### Determination of the biaxial strain in the (0001) plane at which Si2Ge3Sn (P3m1) reaches a target mean nearest-neighbour distance

Target: mean nearest-neighbour distance of Si2Ge3Sn (P3m1) equal to 2.4390 Å, tolerance 0.0006 Å. Variable: biaxial strain in the (0001) plane. Method: PBEsol. Program: GPAW. Runs are available only at the following settings: -0.5, 0, +0.5 and +1 %.

First run: setting -0.5 %, result 2.4339 Å. Because stretching a crystal usually moves its atoms apart, and the value obtained so far is too low, the search moves to 0 %. This run gives 2.4370 Å. From a linear estimate the target lies at about +0.32 %. At +0.5 %, the nearest available setting, the value is 2.4402 Å. Since the target of 2.4390 Å lies between the results for the adjacent settings 0 % and +0.5 %, and neither is within the tolerance, the search stops here. Best result: +0.5 %, with 2.4402 Å. The straight line joining both results crosses the target at roughly +0.31 %.